I want the band gap of KHf2BiO6 (Amm2) to come to 4.949 eV, within 0.020 eV, and I search for the biaxial strain in the (001) plane that achieves this with HSE06@PBE calculations in GPAW 26.7.0. Before these calculations, I relaxed the crystal structures with a different method, PBE. For this exercise, runs are possible at 0, +1.5, +3 and +4.5 % only.

My first run, at 0 %, gives 5.080 eV.

Too high on the first run, at a setting that cannot be pushed further: so the remaining candidates all lie on one side. The next run uses +3 % and gives 4.798 eV.

According to a linear estimate from the last two runs, about +1.4 % should hit the target. The nearest available choice is +1.5 %. It yields 4.947 eV.

That is within the tolerance, which ends the search.